Finding a target effective hole mass among crystals of space group C2/m

I tried to identify which of 12 crystals of space group C2/m has an effective hole mass matching 1.044 mₑ within 0.090 mₑ. For this I ran PBEsol calculations in GPAW 26.7.0, one candidate at a time. From earlier calculations, I already knew the band gap of each candidate. These values are listed here:

| candidate | band gap (eV) |
|---|---|
| Ca2TaBiO6 | 2.21 |
| SrCaCd4P4 | 0.80 |
| V2ZnO6 | 2.18 |
| Cs2SiSe3 | 2.12 |
| Y2Si2O7 | 4.85 |
| HfTi3O8 | 1.97 |
| Y4Hf2TiSnO14 | 2.99 |
| YSc4InN6 | 0.74 |
| HfSi3O8 | 3.39 |
| ZrHfSn2S8 | 0.32 |
| Ba3Nb4Pb3S16 | 1.44 |
| Ba2SiGeF12 | 6.03 |

For crystals of space group C2/m, earlier results suggest that the effective hole mass is mostly larger when the band gap is larger. I used this rule to pick candidates.

For HfSi3O8, the first candidate, I got an effective hole mass of 1.545 mₑ. Because the result was too high, I looked for a smaller band gap and chose Ca2TaBiO6 at 2.21 eV. I got 0.561 mₑ. A straight line through the last two results puts the target at a band gap of about 2.79 eV. Of the candidates left, Y4Hf2TiSnO14 (2.99 eV) comes nearest, and it gave 1.066 mₑ. This crystal matches the target of 1.044 mₑ within the tolerance, which ended my search.